For CdCN2 (R-3m), the question is which strain along [1-100] under uniaxial stress gives a band gap of 2.727 eV within 0.004 eV. It is answered with r2SCAN calculations, run in VASP 6.6.1. Only the settings -0.75, 0, +0.75 and +1.5 % are available for runs.

The result of the first run, at 0 %, is 2.767 eV. With the result too high and only one point so far, a second run at +0.75 % is needed. It yields 2.730 eV. This is within the tolerance of the target, so the search ends after two runs.